At what pressure does TiWO5 (I4mm) have a density of 4.47 g/cm³, within 0.03 g/cm³? This is determined by calculation, using PBEsol in Quantum ESPRESSO 7.5. Calculations can only be run at the following settings: 0, 4, 8, 12 and 16 GPa.

At 0 GPa the result is 4.29 g/cm³. It is known that pressure raises the density. As the present value is too low, the next run uses 8 GPa, which returns 4.55 g/cm³. On a linear estimate the target lies at roughly 5.5 GPa, so the next run was at 4 GPa. It gives 4.42 g/cm³. No available setting is acceptable. The results for 4 GPa and 8 GPa, adjacent in the range, lie either side of the target of 4.47 g/cm³ but both outside tolerance. 4 GPa gives the nearer value, 4.42 g/cm³, and linear interpolation suggests about 5.5 GPa.